# Al3Ga3Bi2Sb3As (Cm): the pressure required for a given lattice parameter b

The pressure at which the lattice parameter b of Al3Ga3Bi2Sb3As (Cm) reaches 12.81 Å, within 0.02 Å, was determined by calculations with PBE in VASP. Calculations are restricted to the settings 0, 1.5, 3, 4.5 and 6 GPa, and no others can be run.

A first run was made at 1.5 GPa and gave 13.03 Å. So far the value is too high. The next setting, 3 GPa, was picked on the side indicated by the fact that pressure usually shortens the lattice parameters, and it gave 12.92 Å. From a straight line through the last two runs, the target is expected at about 4.5 GPa. The closest available setting is 4.5 GPa, and it gave 12.81 Å. This lies within the tolerance, and the search was stopped after three runs.